## Finding the biaxial strain in the (001) plane that gives ScTiCu2 (P4/mmm) a chosen mean nearest-neighbour distance

This example asks at which biaxial strain in the (001) plane the mean nearest-neighbour distance of ScTiCu2 (P4/mmm) equals 2.6545 Å, to within 0.0008 Å. We answer it by calculations in GPAW with PBEsol. Calculations are available only at the following settings: -3.6, -2.4, -1.2 and 0 %.

The search begins at 0 %, where the result is 2.6630 Å.

The value so far is too high. Since stretching a crystal usually moves its atoms apart, the next setting should lie on the side this indicates, so we try −1.2 %. It gives 2.6541 Å. This lies close enough to the target, and we stop here.